# Crystals with the rutile structure: identification of a crystal with a target band gap

To identify a crystal with a band gap of 8.16 eV (tolerance 0.20 eV) among 13 crystals with the rutile structure, candidates were calculated sequentially with GLLB-SC in GPAW 26.7.0. All calculations used geometries relaxed beforehand with PBE. The table below gives the mean atomic mass for each candidate.

| candidate | mean atomic mass (u) |
|---|---|
| SrCl2 | 52.8 |
| MgCl2 | 31.7 |
| ZrO2 | 41.1 |
| ZnF2 | 34.5 |
| SnO2 | 50.2 |
| SiO2 | 20.0 |
| MgF2 | 20.8 |
| CdF2 | 50.1 |
| PbBr2 | 122.3 |
| HfO2 | 70.2 |
| CaCl2 | 37.0 |
| MgH2 | 8.8 |
| PbCl2 | 92.7 |

The selection uses a trend from earlier results for crystals with the rutile structure: where the mean atomic mass is higher, the band gap is mostly smaller.

Starting with ZnF2, the result is 6.63 eV. Below target. Next is SiO2, with a lower mean atomic mass (20.0 u). Result: 8.23 eV. With this result the target of 8.16 eV is met. This is the crystal sought.